The task is to find, among 15 crystals of three elements, one whose bulk modulus is 101 GPa, within 7 GPa. Candidates are calculated one after another with r2SCAN in the unnamed code. The candidates and their mean nearest-neighbour distance, as found in earlier calculations, are these:

```
candidate     structure  mean nearest-neighbour distance (Å)
MgHfN2             P3m1                                2.075
AlInSe2          P4/mmm                                2.827
Mg3HgO4            P2/m                                2.155
TiNiGe     half-Heusler                                2.433
Si9Ge2Sn           Fmm2                                2.381
Al3InN4           P-43m                                1.938
ScNbO4             P2/c                                1.942
InCuAg2           I-4m2                                2.862
Nb5WMo4          P4/mmm                                2.787
CaLi2Ag3          P-3m1                                2.745
Zn5CdTe6           P3m1                                2.663
TaAgO3            Fd-3m                                2.107
Mo2AlC            P-6m2                                2.318
GaCuAg             P3m1                                2.613
HfV3N4           P4/mmm                                2.027
```

For crystals of three elements, earlier results show that the bulk modulus is mostly lower where the mean nearest-neighbour distance is larger. We let this guide the search.

1. For MgHfN2, the first crystal calculated, the bulk modulus is 183 GPa.
2. The last value is too high. A larger mean nearest-neighbour distance points to TiNiGe, at 2.433 Å, which gives 160 GPa.
3. That result is too high, so a crystal with a larger mean nearest-neighbour distance comes next: CaLi2Ag3, whose mean nearest-neighbour distance is 2.745 Å. It gives 41 GPa.
4. Following a straight line through the last two points, we look for a mean nearest-neighbour distance near 2.588 Å. That leads to GaCuAg (2.613 Å), with a result of 106 GPa.

This crystal meets the target, and the search ends after four runs.